## Hunting through crystals with the rock-salt structure for a target band gap

Which of 10 crystals with the rock-salt structure has a band gap of 5.831 eV, within 0.200 eV? I calculated the band gap with G0W0@PBEsol in VASP, one candidate at a time. I used crystal structures that had already been relaxed with PBE.

For every candidate, the mean atomic mass is already known:

| candidate | mean atomic mass (u) |
|---|---|
| ZnO | 40.7 |
| BaO | 76.7 |
| NaH | 12.0 |
| PbS | 119.6 |
| NaBr | 51.4 |
| BaTe | 132.5 |
| GeTe | 100.1 |
| BaSe | 108.2 |
| NaCl | 29.2 |
| PbSe | 143.1 |

Earlier results for crystals with the rock-salt structure show that those with a higher mean atomic mass mostly have a smaller band gap, and I used this to guide my choice.

The first candidate is ZnO, and its band gap comes out as 2.115 eV.

That is too low, so next comes a crystal with a lower mean atomic mass: NaH, with 12.0 u. It gives 5.968 eV.

With this, the search is over: this crystal is the one I was after.